At which share of Ga replaced by Al does the band gap of Ga3In3As4P2 (C222) come to 0.399 eV, within 0.050 eV? Calculations with r2SCAN in GPAW answer this. Structures were not relaxed with the method used here but earlier, with PBE. Keep in mind that calculations are possible at 0, 33.3, 66.7 and 100 % only.

The search begins at 33.3 %, which gives 0.730 eV. This is too high, and a single run does not show which way to go, so a second run is made at 100 %. It gives 1.290 eV. The direction has to be reversed, so the next run is at 0 %, which yields 0.390 eV. The target of 0.399 eV is now met within the tolerance, and the search is complete.